### Search for a specified electron affinity among films that contain chlorine

Which of 11 films that contain chlorine has an electron affinity of 3.98 eV, to within 0.08 eV? To answer this, the electron affinity is calculated for individual candidates in turn, using HSE06@PBE in GPAW 26.7.0. The crystal structures used here had previously been relaxed with PBEsol.

Values of the band gap from earlier calculations are available for all candidates and are tabulated below.

| candidate | crystal structure | film | band gap (eV) |
|---|---|---|---|
| PbClF(100) | P4/nmm | 8.1 Å | 4.91 |
| RbCl(110) | CsCl type | 13.7 Å | 5.56 |
| BiSeCl(001) | Pnma | 15.0 Å | 2.37 |
| Cs5RbCl6(10-10) | P-3m1 | 12.6 Å | 4.47 |
| Ca2NCl(11-20) | R-3m | 5.4 Å | 1.51 |
| Li2HCl(11-20) | R-3m | 5.0 Å | 4.34 |
| LiAgCl2(10-10) | R-3m | 5.4 Å | 3.99 |
| SrClF(11-20) | P6_3/mmc | 8.2 Å | 6.81 |
| K3S2Cl3O7(010) | – | 8 Å, S at the surface | 4.72 |
| RbK2Cl3(110) | I4/mmm | 9.5 Å | 6.15 |
| CsCl(001) | rock salt | 3.4 Å | 5.61 |

Earlier results for films that contain chlorine show that those with a larger band gap mostly have a smaller electron affinity. This guides the choice of the next candidate. Starting with LiAgCl2(10-10), the calculation yields an electron affinity of 3.12 eV. With the result too low, a candidate with a smaller band gap is selected, namely BiSeCl(001) at 2.37 eV. It yields 4.00 eV. This is the crystal that was sought, and the search ends.